Biaxial strain in the (001) plane as a control parameter for the effective hole mass of YSc2InN4 (Pmm2)

For YSc2InN4 (Pmm2), the biaxial strain in the (001) plane is varied until the effective hole mass comes within 0.001 mₑ of 0.460 mₑ, with each setting calculated in VASP 6.6.1 at the PBEsol level. Runs are possible at the following settings only: -2, -1, 0, +1 and +2 %.

The search is started at 0 %, where 0.405 mₑ is found.

The value obtained so far lies below the target. To determine the direction in which to proceed, a run at +2 % is added, and 0.356 mₑ is obtained.

From a linear estimate based on the last two results, the target is expected near -2.2 %. The closest setting that can be used is -2 %, where 0.463 mₑ is obtained.

The target is enclosed by the runs at -2 % and 0 %. A setting between them, -1 %, is therefore chosen, and 0.458 mₑ is obtained.

The search ends without a match. Between -2 % and -1 %, which are neighbours among the available settings, the target of 0.460 mₑ is crossed, yet both results fall outside the tolerance. -1 % comes closest, giving 0.458 mₑ. Linear interpolation places the target at about -1.4 %.